Here we look for a crystal with a shear modulus of 80 GPa, within 2 GPa, among 13 crystals that contain gallium. One candidate at a time is calculated with PET-MAD-S 1.6 using UPET.

The table below collects the formation energy for all candidates, known from earlier calculations.

| candidate | formation energy (eV/atom) |
|---|---|
| GaAuAsP (R3m) | -0.0855 |
| Ga4N3F3 (C2) | -1.2897 |
| VGaC2 (R3m) | 0.2625 |
| GaIn4As3P2 (Imm2) | -0.3795 |
| ScAl2GaN4 (P3m1) | -1.4130 |
| GaAlAs2 (P3m1) | -0.5181 |
| GaCuTeS (Aem2) | -0.4590 |
| AlGa3In4Sb4As4 (R3m) | -0.3214 |
| GaSb (zinc blende) | -0.2381 |
| Ga6AsN5 (P31m) | -0.4684 |
| GaB4N5 (R3m) | -0.9357 |
| Ga3In2As3N2 (C2) | -0.2759 |
| Ga2Cu2TeS3 (C2) | -0.6056 |

For crystals that contain gallium, earlier results show a common pattern: when the formation energy is higher, the shear modulus is mostly lower. Let's use that to pick candidates.

Starting with Ga4N3F3, the calculation yields 68 GPa. Because the result is too low, we choose ScAl2GaN4, whose formation energy of -1.4130 eV/atom is lower. Its result is 79 GPa. That value is close enough to the target of 80 GPa, and this crystal is the one the search was after. It took two runs.